We sought the strain along [0001] under uniaxial stress at which the maximum zone-centre phonon frequency without LO shift of LiCrO2 (R-3m) reaches 772.3 cm⁻¹, within 0.9 cm⁻¹, using rigid-ion Morse calculations in LAMMPS 22 Jul 2025. Runs are available at -1.6, -0.8, 0, +0.8 and +1.6 % and at no other settings.

Starting at 0 %, we obtain 778.9 cm⁻¹.

This is too high, and since a single run does not indicate which direction to take, a second run was performed at +0.8 %. It gives 774.8 cm⁻¹.

The last two values, joined by a straight line, point to about +1.29 %. Since +1.6 % is the closest available setting, it was used next and gives 770.5 cm⁻¹.

Settings +0.8 % and +1.6 % are adjacent among those available, and the target of 772.3 cm⁻¹ lies between their results, yet neither result falls within the tolerance. The closer of the two is +1.6 %, with 770.5 cm⁻¹. A linear interpolation between the two results reaches the target at about +1.27 %.